For 13 crystals of space group P4/mmm, the question is which one reaches a formation energy of −2.494 eV/atom within 0.100 eV/atom. One candidate after another is calculated with PBEsol, using VASP.

Values of the mean nearest-neighbour distance, taken from earlier calculations, are shown for every candidate in the table.

<table>
<tr><th>candidate</th><th>mean nearest-neighbour distance (Å)</th></tr>
<tr><td>Hf2SnPb3O9</td><td>2.21</td></tr>
<tr><td>Ba2TaIrO6</td><td>2.15</td></tr>
<tr><td>LaPbB12</td><td>1.87</td></tr>
<tr><td>Cu6AsP</td><td>2.54</td></tr>
<tr><td>LuGaN2</td><td>2.26</td></tr>
<tr><td>Sc6ZnInC2</td><td>2.43</td></tr>
<tr><td>InPb2SbO6</td><td>2.15</td></tr>
<tr><td>NbVMo2</td><td>2.70</td></tr>
<tr><td>ZrTiPb2O6</td><td>2.15</td></tr>
<tr><td>Ba2Ti3PbO9</td><td>2.14</td></tr>
<tr><td>BaAl2PbO6</td><td>2.05</td></tr>
<tr><td>TaRu6W</td><td>2.69</td></tr>
<tr><td>TiNb3</td><td>2.81</td></tr>
</table>

Among crystals of space group P4/mmm, a larger mean nearest-neighbour distance has mostly gone with a higher formation energy in earlier results. The choice of candidate follows this.

1. The search starts with Hf2SnPb3O9, whose formation energy is found to be −2.246 eV/atom.
2. A smaller mean nearest-neighbour distance is needed after this high result, and Ba2TaIrO6, at 2.15 Å, is calculated next, giving −2.450 eV/atom.

Since its value falls within the tolerance, this crystal is the one sought.